Finding the strain along [001] under uniaxial stress that gives InHO2 (Pmn2_1) a chosen uniaxial stress

We look for the strain along [001] under uniaxial stress at which InHO2 (Pmn2_1) has a uniaxial stress of -4.391 GPa, within 0.400 GPa, using PET-OMat-S in UPET. Only the settings -3, -1.5, +1.5 and +3 % are available for runs.

The first run, at -1.5 %, gives -2.317 GPa. So far the result is too high, and more stretching needs more tensile stress. That points to -3 % as the next setting. It gives -4.590 GPa. The result lies within the tolerance, and the search is done after two runs.